## Which strain along [0001] under uniaxial stress gives Co2Ni3Si10 (R-3m) the wanted volume per atom

To find the strain along [0001] under uniaxial stress at which Co2Ni3Si10 (R-3m) has a volume per atom of 12.493 Å³ (within 0.006 Å³), I ran LDA calculations in SIESTA. Calculations can only be done at 0, +0.5, +1 and +1.5 %.

The first run, at +1 %, gives 12.538 Å³.

So far the value is too high. The next setting follows from the fact that stretching a crystal usually gives it more volume, which points to 0 %. Its result is 12.475 Å³.

A linear estimate from the last two points puts the target near +0.29 %. The closest setting that can be run is +0.5 %, and it gives 12.507 Å³.

There is no setting between 0 % and +0.5 %, and the target of 12.493 Å³ sits between their results without either being within the tolerance. The closest is +0.5 %, giving 12.507 Å³. A linear estimate for the target is about +0.28 %.